Target: a maximum zone-centre phonon frequency without LO shift of 289.6 cm⁻¹, within 5.0 cm⁻¹, among 12 crystals that contain arsenic. Each candidate is calculated separately with PET-OMat-S in UPET 0.3.1. Table: mean nearest-neighbour distance of the candidates, from earlier calculations.

| candidate | structure | mean nearest-neighbour distance (Å) |
|---|---|---|
| CsHg4As3 | P4/mmm | 2.9458 |
| Al3Sb2As | Imm2 | 2.5603 |
| CsRbFe4As4 | Cmmm | 2.5989 |
| GaInAs2 | P3m1 | 2.5450 |
| YAlAsP | R3m | 2.5417 |
| Al3Sb2As | P3m1 | 2.5963 |
| NaTiAs | P4/nmm | 2.7686 |
| CaPd2As2 | I4/mmm | 2.6774 |
| NiAs2 | Pa-3 | 2.4036 |
| YAlAs2 | P4/mmm | 2.8142 |
| Ca3Ag3SbAs2 | P-62m | 2.9007 |
| Cd2AsCl | P3m1 | 2.6493 |

In earlier results for crystals that contain arsenic, mean nearest-neighbour distance and maximum zone-centre phonon frequency without LO shift mostly move in opposite directions, with a larger mean nearest-neighbour distance corresponding to a lower maximum zone-centre phonon frequency without LO shift. Candidates are chosen accordingly.

Starting with Al3Sb2As (P3m1) gives 351.3 cm⁻¹. Since the result exceeds the target, the search turns to NaTiAs, whose mean nearest-neighbour distance is larger, at 2.7686 Å. Its result is 290.9 cm⁻¹. This meets the target within the tolerance, and the search among the crystals ends here.